# Tuning the minimum direct gap of NaCuO (I4/mmm) by biaxial strain in the (001) plane

At which biaxial strain in the (001) plane does NaCuO (I4/mmm) have a minimum direct gap of 1.54 eV, within 0.01 eV? This is determined with optB86b-vdW calculations in VASP 6.6.1. Crystal structures were relaxed beforehand with PBE. The available settings are limited to -3.6, -2.4, -1.2 and 0 %. No other values can be run.

The first run, at 0 %, gives 1.45 eV.

The opening run at the end of the available range fell short of the target. With one side excluded, −1.2 % is tried next. It gives 1.48 eV.

A linear estimate from the last two runs puts the target at about −3.6 %. The run at −3.6 %, the closest setting, gives 1.54 eV.

The target is met within the tolerance, which ends the search.